We look for the share of Si replaced by Ga that brings the distance to the site's neighbours of W3Si4Ge2 (C2/m) to 2.650 Å, within 0.005 Å, calculating each setting with PBEsol in the unnamed code. We can only run the calculations at 0, 6.25, 12.5 and 25 %.

First setting: 25 %. Result: 2.670 Å.
The value from the first run, made at the extreme setting, is too high. With only one direction left, we take 6.25 % next. The result is 2.661 Å.
The last step went the right way but not far enough, so we go further, to 0 %. It gives 2.635 Å.
No setting meets the tolerance. The target 2.650 Å falls between 0 % and 6.25 %, two neighbouring settings, and the closer of the two is 6.25 % at 2.661 Å. Interpolating linearly between them gives about 3.6 %.